# Selecting one of the crystals of two elements by its density

Target: a density of 3.80 g/cm³, within 0.30 g/cm³. Candidates: 12 crystals of two elements. Each is calculated with RPBE in GPAW, one at a time.

Known values of the mean atomic mass for all candidates:

\begin{tabular}{lrr}
\hline
candidate & structure & mean atomic mass (u) \\
\hline
BSb & CsCl type & 66 \\
ScSb & rock salt & 83 \\
IrMo & R-3m & 144 \\
NbAl5 & P6\_322 & 38 \\
Y2O3 & R-3c & 45 \\
ScAs & rock salt & 60 \\
Pd3Sn & Cu3Au type & 109 \\
NiSi & Pmmn & 43 \\
TiGe & P6\_3/mmc & 60 \\
SiSn3 & P3m1 & 96 \\
Li3P & P6\_3/mmc & 13 \\
CaC2 & I4/mmm & 21 \\
\hline
\end{tabular}

Earlier data on crystals of two elements show a trend. A higher mean atomic mass mostly comes with a higher density.

First candidate: ScSb. Result: 5.30 g/cm³.

This is too high. A crystal with a lower mean atomic mass is next: BSb, with 66 u. It gives 6.62 g/cm³.

This goes against the rule of thumb: BSb moved the value away from the target. So the mean atomic mass alone does not decide it. We continue. To bring the value down, a crystal with a lower mean atomic mass is chosen. This is NiSi (43 u), which gives 6.02 g/cm³.

To bring the value down, a crystal with a lower mean atomic mass is chosen. This is Li3P (13 u), which gives 1.41 g/cm³.

The linear estimate for the mean atomic mass is about 29 u. CaC2 comes closest among the remaining candidates, at 21 u. Result: 2.10 g/cm³.

A straight line through the last two results puts the target at a mean atomic mass of about 41 u. Of those left, NbAl5 is nearest, with 38 u. It gives 3.78 g/cm³.

The result for NbAl5, 3.78 g/cm³, lies within tolerance of the target. The search ends here.